**Which of the crystals that contain aluminium has the wanted band gap**

Problem: which of the 14 crystals that contain aluminium has a band gap of 1.8 eV, to within 0.2 eV? The band gap is calculated with PBE+D3(BJ) in CP2K 2026.2, one candidate at a time. Before these calculations, the structures were relaxed with PBEsol. Each candidate's mean atomic mass is already available and is listed here.

| candidate | structure | mean atomic mass (u) |
|---|---|---|
| SrAl2Ag | P4/mmm | 62.4 |
| Al3GaO6 | Cm | 24.7 |
| AlBN2 | Cm | 16.5 |
| AlGa3O6 | Cm | 33.2 |
| AlGaSbP | Cm | 62.4 |
| Al3GaO6 | R3 | 24.7 |
| Al6GaInAs8 | P1 | 59.1 |
| Al8AsP7 | P3m1 | 31.7 |
| Al4Sb3As | P-43m | 68.5 |
| Al3In2BN6 | P1 | 33.8 |
| Al3In | Cmmm | 48.9 |
| AlAs | wurtzite | 51.0 |
| Mg2Al3GaO8 | Cm | 23.4 |
| Al2In2PN3 | Pm | 44.6 |

Earlier results suggest that, for crystals that contain aluminium, a higher mean atomic mass usually comes with a smaller band gap, so we choose accordingly.

The first candidate is AlGaSbP. Its band gap comes out at 0.4 eV. Below target, so the next candidate has a lower mean atomic mass. This is Al3In, at 48.9 u, giving 0.0 eV. Against expectation, Al3In moved away from the target. The mean atomic mass is therefore not decisive on its own. The search continues. Since the value falls short of the target, we choose a lower mean atomic mass: Al8AsP7 (31.7 u), which gives 1.9 eV. This crystal therefore meets the requirement, which ends the search.